At which pressure does the longitudinal speed of sound of WSi2 (I4/mmm) reach 6.76 km/s, within 0.02 km/s? Calculations with PET-OMAD-S in UPET 0.3.1 answer this. Calculations can be run only at the settings 0, 2.5, 5 and 10 GPa, so the answer has to be taken from among these values.

Starting at 0 GPa, the calculation gives 6.65 km/s. A result below the target from the first run, made at an extreme setting, leaves only one side of the range to explore. The search therefore moves to 5 GPa, where the value is 6.84 km/s.

The last two results, joined by a straight line, reach the target at about 2.9 GPa. A run at 2.5 GPa, the nearest setting, gives 6.75 km/s. The target, 6.76 km/s, is reached within the tolerance, so the search ends.

Below, the same runs are summarized in a single table, ordered as they were carried out.

\begin{tabular}{lr}
\hline
pressure (GPa) & longitudinal speed of sound (km/s) \\
\hline
0 & 6.65 \\
5 & 6.84 \\
2.5 & 6.75 \\
\hline
\end{tabular}